**Biaxial strain in the (0001) plane as a means to set the volume per atom of TaNbAl10 (P312)**

The target is a volume per atom of 16.493 Å³ ± 0.020 Å³ for TaNbAl10 (P312). The required biaxial strain in the (0001) plane is found from PBE runs in VASP. Calculations are available only at 0, +0.75, +1.5 and +2.25 %.

We begin at 0 % and obtain 16.341 Å³. Because stretching a crystal usually gives it more volume, a value that is too low points to +0.75 %. It gives 16.479 Å³. This is within tolerance of the target, and no further runs are needed.